Si2Ge (Imma): finding the pressure that gives a chosen minimum optical phonon frequency

The task is to find the pressure that gives Si2Ge (Imma) a minimum optical phonon frequency of 97.2 cm⁻¹, to within 0.4 cm⁻¹. The minimum optical phonon frequency is calculated with PET-OMat-S in UPET. The settings open to calculation are 0, 1.5, 3, 4.5 and 6 GPa.

We begin at 0 GPa. The result is 102.0 cm⁻¹. The opening run sat at one end of the range of settings. Its value is too high. This leaves only the settings on one side. The search continues with 3 GPa, which yields 99.4 cm⁻¹. A straight line through the last two runs reaches the target at about 5.5 GPa. The nearest available setting is 6 GPa, and it gives 93.9 cm⁻¹. A linear estimate from the last two runs puts the target near 4.2 GPa. We run at 4.5 GPa, the closest available setting, and obtain 96.9 cm⁻¹. The target is reached at 4.5 GPa, where the value is 96.9 cm⁻¹. This took four runs.